## Finding a given minimum direct gap among crystals that contain zinc

Search among 14 crystals that contain zinc for a minimum direct gap of 2.02 eV (tolerance 0.06 eV). Each candidate run separately, LDA in GPAW with local orbitals. Relaxation was done separately, with r2SCAN. Listed below: candidates and mean atomic mass (known beforehand).

| candidate | mean atomic mass (u) |
|---|---|
| MgZn3SeS3 (R3m) | 49.4 |
| ZnSe (zinc blende) | 72.2 |
| Zn3CdSeS3 (R3m) | 60.5 |
| MgZnO2 (Cm) | 30.4 |
| ZnCdTeSe (Pmm2) | 96.1 |
| CdZnS2 (Cm) | 60.5 |
| ZnCd5SeS5 (Cm) | 72.2 |
| MgZnS2 (Cm) | 38.5 |
| MgZnSe2 (Cm) | 61.9 |
| ZnCdGe2P4 (I-4) | 55.9 |
| MgZnTe2 (Cm) | 86.2 |
| Zn3BeSeS3 (R3m) | 47.5 |
| Zn3HgSeS3 (R3m) | 71.5 |
| ZnCdTe2 (Cm) | 108.2 |

The choice of candidates relies on earlier results for crystals that contain zinc, in which a higher mean atomic mass has mostly come with a smaller minimum direct gap.

1. First candidate: ZnCd5SeS5. Minimum direct gap: 0.80 eV.
2. Below target, so lower mean atomic mass next: MgZnO2, mean atomic mass 30.4 u, gives 2.01 eV.

Accepted as the crystal looked for. Total: two runs.